## Finding the pressure that gives ZrCl4 (P2/c) a wanted lattice parameter c

We want to find the pressure at which ZrCl4 (P2/c) attains a lattice parameter c of 6.2301 Å, to within 0.0200 Å. This is done with a series of calculations using r2SCAN+D3(BJ) in VASP. Runs can be made at 0, 2, 4 and 8 GPa, but not at values in between or beyond these.

We begin at 8 GPa, where the calculation yields 5.8489 Å. The result up to this point is too low. It is known that pressure usually shortens the lattice parameters, so the setting has to be shifted accordingly, and with 4 GPa the calculation gives 5.9880 Å. The last step went the right way but not far enough, so the next run is at 2 GPa, further on. It gives 6.0843 Å. The linear estimate based on the two most recent runs is about −1.0 GPa. Since 0 GPa is the nearest setting available, we calculate there and find 6.2195 Å. This meets the target of 6.2301 Å within the tolerance, and so the search is finished.